The search covers 9 point defects in crystals that contain oxygen. The goal is a change in volume per atom of 1.568 %, within 0.200 %. Each candidate is calculated in turn with SevenNet-l3i5 in SevenNet 0.13.0.

The candidates and their distances to the site's neighbours from earlier calculations are listed in the table.

```
candidate,crystal structure,defect,mean distance to neighbours (Å)
Cu4O3,I4_1/amd,"Zn-doped, cell of 28 atoms",2.0270
BaTaO3,R-3m,"25% La, −2% biaxial strain in the (111) plane",2.3040
ScInSi2O7,C2,"Ga-doped, cell of 33 atoms",1.8306
Mg2ZnO3,P-6m2,"Au-doped, cell of 48 atoms",2.3800
MgZnO2,Cm,"La-doped, cell of 32 atoms",2.2675
Ba2SnO4,I4/mmm,"Pb-doped, cell of 35 atoms",2.1871
AlAgO2,P6_3/mmc,"Cl-doped, cell of 32 atoms",2.3393
ZnAg2SiO4,Pc,"Cd-doped, cell of 32 atoms",2.1914
LiTaO3,Cmcm,"Br-doped, cell of 30 atoms",2.7230
```

Earlier results for point defects in crystals that contain oxygen show that a larger distance to the site's neighbours mostly goes with a larger change in volume per atom. This guides the choice among the candidates.

The search starts with Zn-doped Cu4O3, whose change in volume per atom is 1.010 %.

The result is below the target, so a crystal with a larger distance to the site's neighbours comes next. This is Pb-doped Ba2SnO4, with 2.1871 Å. Its result is 1.529 %.

This is the crystal sought. The search took two runs.